Among 14 crystals of space group P4/mmm, one with an elastic constant C44 of 112.45 GPa within 4.00 GPa is sought. PET-OMat-S calculations in UPET treat one candidate at a time. The table lists the volume per atom of every candidate, taken from earlier calculations.

| candidate | volume per atom (Å³) |
|---|---|
| KPd2As2 | 20.631 |
| Ta3NbMo4 | 16.870 |
| Y3InN4 | 14.386 |
| Zn2Ge2Te3Se | 24.614 |
| Ba2TaRuO6 | 13.771 |
| Mn6GePb | 13.182 |
| Zn3PtTeSe3 | 20.119 |
| FeNi6Sb | 11.982 |
| Al2RhMo | 14.470 |
| HfNbSiC | 15.112 |
| FeNi5Pt2 | 12.187 |
| Al4Ni3Ru | 12.432 |
| NbZn2Fe | 14.648 |
| TaCo2Ir | 13.131 |

In earlier results for crystals of space group P4/mmm, those whose volume per atom is larger mostly have a lower elastic constant C44. The selection follows this rule, restricted to crystals of space group P4/mmm.

1. First candidate: TaCo2Ir, giving 187.80 GPa.
2. The next candidate, Zn3PtTeSe3, has a larger volume per atom of 20.119 Å³ and gives 24.61 GPa.
3. Drawing a straight line through the last two results gives a volume per atom near 16.358 Å³. Ta3NbMo4, with 16.870 Å³, is the closest left and gives 42.15 GPa.
4. Below target, so a smaller volume per atom is needed. Mn6GePb, at 13.182 Å³, gives 113.29 GPa.

With this result the crystal meets the target of 112.45 GPa, after four runs in all.